Using GPAW with PBEsol, we search for the pressure that brings the lattice parameter a of TaSO (Pmn2_1) to 3.080 Å within 0.003 Å. Calculations are available only at 0, 1.5, 3 and 6 GPa.

We begin at 0 GPa and obtain 3.101 Å. The current value is too high, and pressure usually shortens the lattice parameters. The search therefore moves to 3 GPa, with 3.088 Å. A linear estimate from the last two runs points to about 4.8 GPa. We run the nearest setting, 6 GPa, and obtain 3.074 Å. Between the adjacent settings 3 GPa and 6 GPa, the result crosses the target of 3.080 Å without either falling within tolerance. 6 GPa is closest, with 3.074 Å. Linear interpolation gives about 4.7 GPa.